Searching among crystals that contain silver for a target density

Among 14 crystals that contain silver, we look for one with a density of 5.366 g/cm³, within 0.400 g/cm³. Each candidate is calculated in turn, using PET-OMat-S in UPET 0.3.1. For each candidate the mean atomic mass is known in advance, as shown in the following table.

| candidate | structure | mean atomic mass (u) |
|---|---|---|
| Co3NiCu3Ag | P-6m2 | 66.8 |
| TaAgW2 | Cmm2 | 164.1 |
| AgAu4 | P-1 | 179.2 |
| Li2AgSn | F-43m | 60.1 |
| NiCu2Ag3Sn2 | Pmm2 | 93.4 |
| AgF | rock salt | 63.4 |
| ScAgTeS | P1 | 78.1 |
| LiNb2AgO6 | R32 | 39.7 |
| TlAgSe | Pnma | 130.4 |
| AlCu2Ag | P2/m | 65.5 |
| Ag3Bi2AsS6 | P-3m1 | 84.1 |
| AgAu | Imma | 152.4 |
| CuAgSn | I4/mmm | 96.7 |
| AgAu3 | C2/m | 174.7 |

The choice is guided by what earlier results show for crystals that contain silver, namely that a higher mean atomic mass mostly comes with a higher density.

We start with AgAu4, whose density comes out as 16.599 g/cm³. To bring the value down, we pick Li2AgSn, whose mean atomic mass of 60.1 u is lower. This yields 5.579 g/cm³. That matches 5.366 g/cm³ within the tolerance, so this crystal is the one sought, found after two runs.